Search among crystals that contain aluminium for a crystal with the wanted band gap

The question is which of 15 crystals that contain aluminium has a band gap of 5.195 eV, to within 0.100 eV. The band gap is calculated for one candidate at a time with PBEsol0 in PySCF 2.15.1. The geometries used here come from an earlier relaxation with PBE.

Each candidate's mean atomic mass is already on hand and is given in the table below.

\begin{tabular}{lrr}
\hline
candidate & structure & mean atomic mass (u) \\
\hline
InAlSb2 & P-4m2 & 96.3 \\
AlN & zinc blende & 20.5 \\
Al4SbAs3 & Cm & 56.8 \\
Al3As2P & P3m1 & 43.6 \\
AlN & wurtzite & 20.5 \\
Al3InAs4 & Amm2 & 61.9 \\
Al3SbAsP & P3m1 & 51.4 \\
GaAlN2 & P3m1 & 31.2 \\
AlAs & wurtzite & 51.0 \\
Al3InSb4 & Amm2 & 85.4 \\
Al3SbAs2 & P3m1 & 58.8 \\
Al2SbP & P3m1 & 51.7 \\
AlSb & zinc blende & 74.4 \\
GaAlSb2 & P-4m2 & 85.1 \\
Al2PN & Pmc2\_1 & 24.7 \\
\hline
\end{tabular}

As a guide: in earlier results for crystals that contain aluminium, a higher mean atomic mass usually came with a smaller band gap.

1. A first run on GaAlN2 returns a band gap of 4.536 eV.
2. Too low. Moving to a lower mean atomic mass, we try AlN (zinc blende) (20.5 u), which gives 5.168 eV.

That matches the target of 5.195 eV. Search closed after two runs.